## Search over pressure for a target mean nearest-neighbour distance in Y (hcp)

For Y (hcp), runs with PBE in VASP search for the pressure that brings the mean nearest-neighbour distance to 3.397 Å, within 0.007 Å. Sampling is restricted to 0, 1.5, 3, 4.5 and 6 GPa, with nothing in between.

At 0 GPa, the first run gives 3.537 Å.

The value so far is too high. Since pressure usually brings the atoms closer together, the next run moves to 3 GPa, which gives 3.463 Å.

A straight line through the last two runs reaches the target at about 5.7 GPa. The nearest available setting, 6 GPa, gives 3.401 Å.

The target of 3.397 Å is met within the tolerance, and the search is complete after three runs.